Question: at which pressure does the density of BaLa2TiO6 (R32) reach 5.36 g/cm³, within 0.03 g/cm³? I answer it with r2SCAN calculations in the unnamed code. My calculations are restricted to 0, 2, 4 and 8 GPa, so the answer has to come from those runs.

Starting point: 8 GPa, giving 5.73 g/cm³.

The value so far is too high. Since pressure raises the density, I moved to 4 GPa, which gives 5.49 g/cm³.

The linear estimate from the last two runs is about 1.8 GPa. Nearest setting available: 2 GPa. Result: 5.35 g/cm³.

That is within the tolerance, so I stop here after three runs.